Finding the pressure at which the density of Ba3ZrTi2O9 (Pmm2) is 6.57 g/cm³, within 0.03 g/cm³, took several r2SCAN calculations in VASP, which I describe below. Bear in mind that the calculations can be set up at 0, 4, 8 and 16 GPa and at no other settings.

My starting point was 8 GPa, and the result there was 6.32 g/cm³. Since the value was too low and pressure raises the density, the sensible next step was 16 GPa. It gave 6.57 g/cm³. Since this lies within the tolerance, the search was complete after two runs.